### Finding the right pressure for the mean nearest-neighbour distance of Cs4HfTiCl12 (R-3m)

Our aim was to tune the pressure until the mean nearest-neighbour distance of Cs4HfTiCl12 (R-3m) came within 0.01 Å of 2.62 Å. All runs were done in VASP with PBEsol. Only the settings 0, 2, 4 and 8 GPa were possible for the runs.

The run at 0 GPa comes out at 2.66 Å.

So far the value is too high. We know that pressure usually brings the atoms closer together, so the next step was 2 GPa, which gave 2.62 Å.

That is within the tolerance, so the search stops here.